We sought, among 13 films with (100) faces, a crystal with an ionisation energy of 5.41 eV to within 0.09 eV. Candidates were calculated one after another with HSE06@PBE using GPAW 26.7.0. The crystal structures had previously been relaxed with PBE. The band gap of each candidate, known from earlier calculations, is listed in the following table.

```
candidate	crystal structure	film	band gap (eV)
LiNO2(100)	Imm2	9.9 Å	4.553
Sr2ZrSnO6(100)	I4/m	8.7 Å	4.236
LiSiNO(100)	Pca2_1	7.9 Å	4.928
Li3PS4(100)	I-42m	8.4 Å	3.034
LiBeP(100)	P4/nmm	7.2 Å	2.235
CaH2(100)	Pnma	14.8 Å	4.252
Sr2MgB2O6(100)	C2/m	4.0 Å	4.099
In3AsP2(100)	I-4m2	8.5 Å	1.589
Li3PSe2S2(100)	P-42_1m	15.4 Å	2.842
AlGa2Sb3(100)	Imm2	6.6 Å	0.639
Mg3ZnO4(100)	I4/mmm	4.3 Å	3.903
Cd2SnF6(100)	I4/mmm	5.9 Å	2.867
MgO(100)	P4_2/mnm	13.9 Å	4.502
```

For films with (100) faces, earlier results indicate that the ionisation energy is mostly higher where the band gap is larger. The search made use of this relation. The first candidate, MgO(100), gives an ionisation energy of 6.83 eV. The value lies above the target. The next candidate, Li3PSe2S2(100), has a smaller band gap of 2.842 eV and gives 6.56 eV. As the result exceeds the target, we turned to a crystal with a smaller band gap, namely In3AsP2(100) (1.589 eV), which yields 5.45 eV. This agrees with the target of 5.41 eV within the tolerance, so this crystal is the one sought, identified after three runs.